We search 9 crystals of space group P4/mmm that contain copper for a minimum optical phonon frequency of 195.3 cm⁻¹, allowing 4.0 cm⁻¹. The candidates are calculated one after another with r2SCAN, using the unnamed plane-wave code.

The mean nearest-neighbour distance of the candidates, from earlier calculations, is as follows.

| candidate | mean nearest-neighbour distance (Å) |
|---|---|
| NiCu | 2.469 |
| AlCu2Mo | 2.548 |
| Ta2AlCu | 2.761 |
| La2CuAu | 3.195 |
| Cu2AgIr | 2.603 |
| La2CuPd | 3.164 |
| La2CdCu | 3.217 |
| Al2NiCu | 2.498 |
| NiCu2Ag | 2.596 |

For crystals of space group P4/mmm that contain copper, earlier results show that mean nearest-neighbour distance and minimum optical phonon frequency mostly move in opposite directions: a larger mean nearest-neighbour distance usually means a lower minimum optical phonon frequency. The choice follows from this.

The search starts with Al2NiCu, which gives 156.6 cm⁻¹. Since the value is too low, we choose NiCu, whose mean nearest-neighbour distance is smaller, at 2.469 Å. Its result is 196.7 cm⁻¹. No further crystals need to be checked, since this one is within the tolerance of the target.